Which of 11 phosphorus-doped crystals has a substitution energy of 5.6 eV, within 0.1 eV, is settled here by calculating the candidates one after another with MACE-MPA-0 in MACE 0.3.16.

The table below lists the change in volume per atom of each candidate, taken from earlier calculations.

| candidate | crystal structure | defect | change in volume (%) |
|---|---|---|---|
| Si3Ge2 | C2/m | P-doped, cell of 30 atoms | -0.870 |
| Ti5C2N3 | C2/m | P-doped, cell of 30 atoms | 2.852 |
| Mg2CdO3 | P-3m1 | P-doped, cell of 24 atoms | 5.888 |
| SiGe6C | P3m1 | P-doped, cell of 32 atoms | -1.286 |
| Ti2C | I4_1/amd | P-doped, cell of 24 atoms | 3.139 |
| ZnS | wurtzite | P-doped, cell of 36 atoms | 0.414 |
| Nb2AsC | P6_3/mmc | P-doped, cell of 32 atoms | -0.762 |
| Si5Sn | P3m1 | P-doped, cell of 24 atoms | -0.295 |
| Nb3Te | Pm-3n | P-doped, cell of 32 atoms | -1.778 |
| Ti2Pt2SiGe | P-4m2 | P-doped, cell of 24 atoms | -0.690 |
| Si2Ge3Sn | Cm | P-doped, cell of 36 atoms | -0.879 |

The choice of the next candidate draws on earlier results for phosphorus-doped crystals: there, a larger change in volume per atom mostly accompanies a higher substitution energy.

First, P-doped Nb3Te is calculated, giving a substitution energy of -0.6 eV.

The result is too low, so the next candidate should have a larger change in volume per atom: P-doped Mg2CdO3, at 5.888 %, which gives 5.6 eV.

This crystal is therefore the one that was sought.